## Determination of the strain along [111] under uniaxial stress that yields a prescribed volume per atom in AlAs (zinc blende)

The aim is a volume per atom of 22.77 Å³ for AlAs (zinc blende), with a tolerance of 0.01 Å³. The required strain along [111] under uniaxial stress is located by a series of PBEsol calculations in Quantum ESPRESSO. The settings considered here are restricted to -1, -0.5, 0, +0.5 and +1 %.

The first run, at 0 %, yields 22.83 Å³. It is known that stretching a crystal usually gives it more volume. With the current value too high, the calculation was therefore repeated at −1 %, which yielded 22.70 Å³. From a straight line through the two most recent results, the target is expected at about −0.46 %. The run is made at −0.5 %, the nearest available setting, and gives 22.77 Å³. The target is thus reached within the tolerance, and the search was completed after three runs.